## Screening crystals of space group Imma for a chosen mean nearest-neighbour distance

Which of 11 crystals of space group Imma has a mean nearest-neighbour distance of 2.93 Å, within 0.03 Å? The mean nearest-neighbour distance is computed one candidate at a time with PBEsol in the unnamed plane-wave code.

The table gives the mean atomic mass, known beforehand for all candidates.

| candidate | mean atomic mass (u) |
|---|---|
| BaHfTi2O7 | 47.60 |
| ScZnAlO4 | 28.76 |
| LuScZr2O7 | 46.76 |
| SrAg2 | 101.12 |
| AlCuMo | 62.16 |
| LuYZr2O7 | 50.76 |
| VS2 | 38.35 |
| YAl4 | 39.37 |
| SrZrO3 | 45.37 |
| Si2Sn | 58.29 |
| Mg2SnO4 | 33.05 |

Among crystals of space group Imma, those with a higher mean atomic mass have mostly had a larger mean nearest-neighbour distance in earlier results. That guides which candidate to try.

Starting with LuScZr2O7: 2.10 Å.

As the value fell short of the target, SrAg2, whose mean atomic mass is higher at 101.12 u, was calculated next and gave 2.94 Å.

That is the one, so no further candidates need to be checked.